### Search over share of Ti replaced by Mg for a target lattice parameter c of TiSi2 (Fddd)

The target was a lattice parameter c of 8.616 Å, within 0.005 Å, for TiSi2 (Fddd), to be reached by choosing the share of Ti replaced by Mg. The calculations were done with MACE-MPA-0 in MACE. Only 0, 6.25, 12.5 and 25 % were available as settings for the runs.

At 25 %, the first result was 8.702 Å. The value from the first run, made at the edge of the available settings, was too high. This left settings on one side only. 12.5 % came next and gave 8.654 Å.

A linear estimate from the last two runs put the target at about 2.6 %, so the next run was at 0 %, the closest setting available. It gave 8.607 Å. The target lay between the results at 0 % and 12.5 %, so the next run was at 6.25 %, between them. It gave 8.630 Å. No setting met the target. The target of 8.616 Å lay between the results for the neighbouring settings 0 % and 6.25 %, but neither result was within the tolerance. The closest was 0 %, with 8.607 Å. A straight line between the two results reaches the target at about 2.4 %.

Every run mentioned above appears in the table below, in the order it was made.

| share replaced (%) | c (Å) |
|---|---|
| 25 | 8.702 |
| 12.5 | 8.654 |
| 0 | 8.607 |
| 6.25 | 8.630 |